Which of the 10 crystals that contain tungsten reaches a Debye temperature of 452.62 K, within 10.00 K? We answer this by calculating candidates one at a time with PET-OMat-S in UPET. Earlier calculations already give the mean nearest-neighbour distance for every candidate. These values are collected here.

| candidate | structure | mean nearest-neighbour distance (Å) |
|---|---|---|
| ScVW | Imma | 2.79 |
| WN | NiAs type | 2.20 |
| V6WN7 | R-3 | 2.02 |
| Ta5WC6 | C2/m | 2.22 |
| Pt2WSnS8 | C2/m | 2.43 |
| Li12WMoN8 | P-4m2 | 1.98 |
| TiAlWC | P-3m1 | 2.29 |
| TiTaAl9W | Fmm2 | 2.69 |
| W3MoSi7Ge | Pm | 2.61 |
| TiWSi2 | Pmc2_1 | 2.49 |

Among crystals that contain tungsten, a larger mean nearest-neighbour distance has mostly gone together with a lower Debye temperature in earlier results. That trend helps decide which candidate to try next.

The search begins with Ta5WC6, with a Debye temperature of 519.35 K. That is too high, so the next candidate should have a larger mean nearest-neighbour distance. We chose TiAlWC, whose mean nearest-neighbour distance is 2.29 Å, and it gives 501.99 K. The last two results define a straight line that reaches the target at a mean nearest-neighbour distance of about 2.49 Å. Among those left, TiWSi2 is closest (2.49 Å), and its result is 453.37 K. With this value inside the tolerance, the search is complete and this crystal is the answer.